**Target volume per atom for Ba2ZrPbO6 (Fm-3m) and the biaxial strain in the (001) plane that yields it**

For Ba2ZrPbO6 (Fm-3m), the biaxial strain in the (001) plane is changed until the volume per atom comes to 14.97 Å³, within 0.03 Å³. Method: PBE. Program: GPAW. Runs are available only at -3, -2, -1 and 0 %.

Starting at 0 % gives 15.60 Å³. Current value: too high. It is known that stretching a crystal usually gives it more volume. That points to −1 %, which gives 15.39 Å³. By a straight line through the last two results, the target lies near −3.0 %. So the next run is at −3 %. It gives 14.99 Å³. That is close enough to 14.97 Å³. Search done after three runs.